Using the unnamed code and r2SCAN, the minimum direct gap is calculated for candidates from a set of 14 crystals that contain germanium, one at a time, until a value within 0.100 eV of 2.753 eV is found. The candidates and their volume per atom, as obtained in earlier calculations:

<table>
<tr><th>candidate</th><th>volume per atom (Å³)</th></tr>
<tr><td>SiGe (P6_3mc)</td><td>21.30</td></tr>
<tr><td>Ge3TeSe2 (C2/c)</td><td>23.86</td></tr>
<tr><td>K2Li2GeSe4 (Fddd)</td><td>26.75</td></tr>
<tr><td>CaMgGe (half-Heusler)</td><td>25.73</td></tr>
<tr><td>ZnGeN2 (Pna2_1)</td><td>11.35</td></tr>
<tr><td>MgGeSe3 (R-3)</td><td>22.53</td></tr>
<tr><td>Si3Ge3N8 (R-3m)</td><td>9.07</td></tr>
<tr><td>GeSe2 (C222_1)</td><td>30.81</td></tr>
<tr><td>ScGeSe2I (I-4m2)</td><td>30.40</td></tr>
<tr><td>TiZn2GeO6 (R3)</td><td>9.85</td></tr>
<tr><td>SiGeSn2O8 (Cmm2)</td><td>10.22</td></tr>
<tr><td>TiSi4GeN8 (Pm)</td><td>11.26</td></tr>
<tr><td>Hf2GeSnO8 (Immm)</td><td>11.64</td></tr>
<tr><td>MgSc2GeO6 (P2_1/c)</td><td>9.97</td></tr>
</table>

Among crystals that contain germanium, a larger volume per atom has mostly gone with a smaller minimum direct gap in earlier results. The next candidate is chosen on this basis. The search begins with ScGeSe2I, which gives 1.103 eV. Since the value falls short of the target, the search moves to a smaller volume per atom. SiGe, at 21.30 Å³, gives 1.039 eV. The value for SiGe deviates from the trend expected from its volume per atom. Factors other than volume per atom evidently contribute. The search goes on. Since the value falls short of the target, the search moves to a smaller volume per atom. TiZn2GeO6, at 9.85 Å³, gives 3.329 eV. From a linear estimate, the target corresponds to a volume per atom near 12.73 Å³. Hf2GeSnO8, with 11.64 Å³, is the nearest remaining choice and gives 2.690 eV. With 2.690 eV, Hf2GeSnO8 fulfils the condition, and the search ends after four runs.